The aim is to find the pressure that brings the lattice parameter b of H2C4SN (P2_1/c) to 15.95 Å, within 0.01 Å. This is done by a sequence of calculations with HSE06+D3 in VASP 6.6.1. The settings open to calculation are restricted to 0, 1.5, 3, 4.5 and 6 GPa.

At 3 GPa, the first run yields 15.84 Å.

The value obtained so far is too low. Since pressure usually shortens the lattice parameters, the next run is made at 0 GPa, which gives 15.95 Å. This value lies within the tolerance of the target, so the search is concluded after two runs.